A search was made for the strain along [0001] under uniaxial stress that brought the volume per atom of Ga3Cu2 (P-3m1) to 15.072 Å³, within 0.006 Å³, using calculations with r2SCAN in the unnamed code. The calculations were restricted to 0, +0.75, +1.5 and +2.25 %, and no other settings were available.

A first calculation was carried out at +0.75 % and gave 14.991 Å³.

The current value was too low, and because stretching a crystal usually gives it more volume, the search turned to the side this implied. At +1.5 % the result was 15.033 Å³.

The last two results, joined by a straight line, pointed to roughly +2.20 %. Since +2.25 % was the nearest available setting, the run was made there, giving 15.070 Å³.

The value was within the tolerance, so the search concluded after three runs.

The following table records every run in the sequence in which it was carried out.

```
strain (%)  volume per atom (Å³)
0.75                      14.991
1.5                       15.033
2.25                      15.070
```